We searched 11 crystals that contain aluminium for one with a band gap of 5.2 eV, within 0.1 eV, computing the band gap of each candidate in turn with HSE06 in VASP. We took structures that had already been relaxed with PBEsol. The candidates and their known mean atomic mass are as follows.

```
candidate               mean atomic mass (u)
AlP (Pa-3)                             28.98
Y6AlGaCd2S14 (P3)                      54.33
AlGa2N3 (P6_3mc)                       34.74
Cs2AlInBr2Cl4 (I4/mmm)                 70.92
MgAl2S4 (spinel)                       29.50
ScAl2InO6 (Cm)                         30.97
TaAlO4 (Pnc2)                          45.32
AlInO3 (Cc)                            37.96
AlGaO3 (Pm)                            28.94
ScAlO3 (R3c)                           23.99
AlIn3Sb4 (R3m)                        107.31
```

Since crystals that contain aluminium with a higher mean atomic mass have mostly shown a smaller band gap in earlier results, the candidates are chosen with this in mind.

1. The search began with Y6AlGaCd2S14, with a result of 3.2 eV.
2. As this falls short of the target, we moved to ScAlO3, a crystal with a lower mean atomic mass (23.99 u), which gives 6.7 eV.
3. A linear estimate from the last two results points to a mean atomic mass of about 36.99 u. Among those left, AlInO3 (37.96 u) is closest, with a result of 3.9 eV.
4. The last two results, taken on a straight line, call for a mean atomic mass near 31.47 u, and the best match remaining, ScAl2InO6 with 30.97 u, gives 5.2 eV.

The result falls within the tolerance, so this is the crystal the search was looking for.